Which pressure gives ZrHf2TiO8 (Pmm2) a lattice parameter c of 5.063 Å, to within 0.003 Å? PET-OMAD-S+D3(BJ) runs in UPET settle this. Only the settings 0, 1.5, 3 and 4.5 GPa are available for runs.

The search starts at 0 GPa, which gives 5.120 Å. So far the value is too high, and pressure usually shortens the lattice parameters. Hence the next run uses 1.5 GPa. Result: 5.099 Å.

A linear estimate from the last two runs gives about 4.1 GPa. The next run uses the nearest setting, 4.5 GPa, and gives 5.062 Å. This matches the target of 5.063 Å within the tolerance, so the search ends after three runs.